### A crystal of the required minimum direct gap among crystals of space group R3

The target was a minimum direct gap of 0.40 eV, with a tolerance of 0.10 eV, and the candidates were 10 crystals of space group R3. Each run used PBE in Quantum ESPRESSO and covered a single candidate.

Earlier calculations had given the volume per atom for every candidate. These values are collected in the following table.

```
candidate,volume per atom (Å³)
GaIn3S6,21.78
LuAlGa2Se6,23.32
NaLiTaNbS6,20.80
LaSc2AlO6,12.26
CsKSnH6O6,12.29
CsKPbH6O6,12.73
ScBBi2O6,14.40
TaNbH2O6,9.20
CsKGeH6O6,11.78
Al3GaS6,17.84
```

Among crystals of space group R3, earlier results showed that the minimum direct gap was mostly smaller where the volume per atom was larger. The search followed this trend. A first run was made for TaNbH2O6, giving 2.98 eV. The last value exceeded the target, so Al3GaS6, with its larger volume per atom of 17.84 Å³, was calculated next, giving 2.06 eV. Since the last result was too high, a candidate with a larger volume per atom was taken. For LuAlGa2Se6 (23.32 Å³), 0.34 eV was obtained. With the value inside the tolerance around the target of 0.40 eV, this crystal was the answer, found after three runs.